A search of crystals that contain aluminium for a specified maximum zone-centre phonon frequency without LO shift

The aim is to find which of 12 crystals that contain aluminium has a maximum zone-centre phonon frequency without LO shift of 809.51 cm⁻¹ within 20.00 cm⁻¹. Calculations with PBEsol in VASP treat the candidates one after the other.

We list the volume per atom of all candidates, taken from earlier calculations, in the table below.

```
candidate,volume per atom (Å³)
Ti3Al (Cu3Au type),16.01
ScAl5N6 (R3),10.99
Al5Co (I4/mcm),15.25
Ti4AlCoN2 (P-6m2),12.07
Al3GaSb2As2 (P-4m2),25.82
YScAl2O6 (I-42m),9.66
Al4As3P (Amm2),22.28
ScAlInN3 (Imm2),10.78
ScAlB2N4 (P3m1),8.99
Al2CoCu (P2/m),12.49
Na2AlBC2 (P-6m2),12.48
AlSb3P4 (P-4m2),25.30
```

The choice of candidates follows a trend seen in earlier results for crystals that contain aluminium. In these, a larger volume per atom usually comes with a lower maximum zone-centre phonon frequency without LO shift. Al3GaSb2As2 comes first, with a calculated maximum zone-centre phonon frequency without LO shift of 354.18 cm⁻¹. Since the result is too low, the next candidate has a smaller volume per atom. Al5Co (15.25 Å³) gives 437.97 cm⁻¹. The result lies below the target, which points to ScAlB2N4 with its smaller volume per atom of 8.99 Å³. It yields 1144.99 cm⁻¹. A straight line through the last two results puts the target at a volume per atom of about 11.96 Å³. Of the remaining candidates, Ti4AlCoN2 comes closest (12.07 Å³) and gives 597.89 cm⁻¹. A linear estimate from the last two results places the target near a volume per atom of 10.88 Å³. The nearest remaining candidate, ScAlInN3 with 10.78 Å³, yields 599.60 cm⁻¹. To bring the value up, we move to YScAl2O6, which has a smaller volume per atom (9.66 Å³). Its result is 820.67 cm⁻¹. This crystal fulfils the criterion, which concludes the search.